At which pressure does the mean nearest-neighbour distance of Ru (hcp) reach 2.5960 Å, within 0.0010 Å? This is answered with LDA calculations in GPAW. The available settings are limited to 0, 3, 6 and 9 GPa.

At 0 GPa the result is 2.6124 Å. Current result: too high. Because pressure usually brings the atoms closer together, the search moves to 3 GPa. Result: 2.6056 Å. A straight line through the last two runs reaches the target at about 7.2 GPa. The nearest available setting, 6 GPa, gives 2.5992 Å. Right direction, too short a step. The next run, at 9 GPa, gives 2.5929 Å. No setting meets the tolerance. The target 2.5960 Å lies between the results of the neighbouring settings 6 GPa and 9 GPa, but neither is close enough. The closest is 9 GPa, at 2.5929 Å. Linear interpolation between the two reaches the target at about 7.5 GPa.